For ZnTe (P6_422), the biaxial strain in the (0001) plane is varied until the density reaches 6.21 g/cm³, within 0.01 g/cm³. Each value comes from PBEsol in VASP 6.6.1. Runs are only possible at the settings 0, +0.75, +1.5 and +2.25 %.

Starting at 0 %, the result is 6.37 g/cm³. The value so far is too high. Since stretching a crystal usually lowers its density, the next setting is +0.75 %, which gives 6.32 g/cm³. From a linear estimate the target lies at about +2.40 %. Running at the nearest setting, +2.25 %, yields 6.21 g/cm³. With this result inside the tolerance, the search is complete.